## Crystals of space group P4/mmm screened for a target maximum zone-centre phonon frequency without LO shift

The question is this. Which of 12 crystals of space group P4/mmm has a maximum zone-centre phonon frequency without LO shift of 671.95 cm⁻¹, within 20.00 cm⁻¹? The maximum zone-centre phonon frequency without LO shift is calculated for one candidate at a time, with SevenNet-0 in SevenNet 0.13.0. We already know the mean atomic mass of all candidates. It is listed below.

| candidate | mean atomic mass (u) |
|---|---|
| Mn2FeCo9 | 58.0 |
| SrRu2PbO6 | 59.3 |
| Lu2VCrO6 | 54.9 |
| ZrNbSn2O6 | 51.8 |
| MnFe3Ni12 | 57.9 |
| Sr2NbPbO6 | 57.1 |
| HfTiCN | 63.1 |
| NiMo | 77.3 |
| Cs2HgPbBr6 | 115.3 |
| ZrHfCN | 73.9 |
| HfSn3O6 | 63.1 |
| FePt | 125.5 |

We draw on earlier results for crystals of space group P4/mmm. In these, a higher mean atomic mass usually comes with a lower maximum zone-centre phonon frequency without LO shift. The search is guided accordingly.

The starting candidate is NiMo. The value obtained is 219.36 cm⁻¹. This is too low. The next candidate should have a lower mean atomic mass. We take Lu2VCrO6, with a mean atomic mass of 54.9 u. It gives 866.18 cm⁻¹. The result lies above the target. We therefore turn to a crystal with a higher mean atomic mass: ZrHfCN, at 73.9 u. Its value is 507.27 cm⁻¹. Too low. We move to a lower mean atomic mass and select Mn2FeCo9, with 58.0 u. There the value is 224.77 cm⁻¹. Against expectation, Mn2FeCo9 moved away from the target. The mean atomic mass is a useful guide, but not a complete one. We proceed. Since the value is too low, we move to a lower mean atomic mass and calculate Sr2NbPbO6 (57.1 u), which yields 662.74 cm⁻¹. The result matches the target of 671.95 cm⁻¹. This crystal is the one sought.